### Selecting from crystals of two elements by elastic constant C13

Among 13 crystals of two elements, we look for one with an elastic constant C13 of 200.7 GPa within 7.0 GPa. AM05 calculations in SIESTA handle one candidate after the other. Earlier calculations supply these values of the mean nearest-neighbour distance for the candidates:

| candidate | mean nearest-neighbour distance (Å) |
|---|---|
| GaN (wurtzite) | 1.953 |
| BSb (wurtzite) | 2.273 |
| NbP (I4_1md) | 2.517 |
| CdS (wurtzite) | 2.542 |
| NiO (R-3m) | 2.059 |
| GaAs (wurtzite) | 2.467 |
| As2O3 (P-3m1) | 2.162 |
| Si3Sn (P-4m2) | 2.444 |
| CdTe (wurtzite) | 2.836 |
| GeO2 (rutile) | 1.901 |
| MoN2 (P6_3/mmc) | 1.620 |
| ZrO2 (P4_2/nmc) | 2.079 |
| WN2 (P6_3/mmc) | 1.635 |

This trend holds for crystals of two elements in earlier results: as the mean nearest-neighbour distance gets larger, the elastic constant C13 mostly gets lower. It guides which candidate comes next.

CdS comes first and gives an elastic constant C13 of 40.6 GPa.

That is too low, so the next candidate has a smaller mean nearest-neighbour distance: MoN2, at 1.620 Å. It gives 201.4 GPa.

This crystal meets the target, and the search ends.